Using LDA in CP2K 2026.2, we calculate the effective electron mass of 11 crystals that contain silicon one at a time until we find one at 0.53 mₑ, within 0.02 mₑ.

Below are the values of band gap for all candidates, as obtained in earlier calculations.

```
candidate           band gap (eV)
Zr2TiSi3O12 (P2)            4.181
CaSiAs2 (I-42d)             0.657
Si5GeC6 (P31m)              2.276
MgCu2SiSe4 (I-42m)          0.725
Ca2SiGeSn2O10 (C2)          3.273
SiGeN2O (Cm)                4.145
Si5PbC6 (P3m1)              0.417
Si3GeC2N8 (Pm)              1.912
CaMgSi2O6 (R-3)             5.138
SiO2 (P6_222)               6.990
CaMgSiCO6 (R3)              4.255
```

Earlier results for crystals that contain silicon show that those with a larger band gap mostly have a larger effective electron mass. We use this to guide the choice of candidates.

The first candidate is SiO2, and its effective electron mass comes out as 0.83 mₑ. The result is above the target, which points to a crystal with a smaller band gap. Next is CaMgSi2O6 (5.138 eV), giving 0.57 mₑ. The last two results define a straight line that reaches the target at a band gap of about 4.853 eV. Among those left, CaMgSiCO6 is closest (4.255 eV), and its result is 0.75 mₑ. The result for CaMgSiCO6 moved away from the target, against the rule of thumb, so the band gap is not all that counts. Since the value is too high, we picked Ca2SiGeSn2O10, which has a smaller band gap of 3.273 eV. The result is 0.38 mₑ. A linear estimate from the two most recent results gives a band gap of about 3.671 eV. The nearest remaining crystal is SiGeN2O, with 4.145 eV, and it gives 0.53 mₑ. That matches the target of 0.53 mₑ within the tolerance, and the search ends after five runs.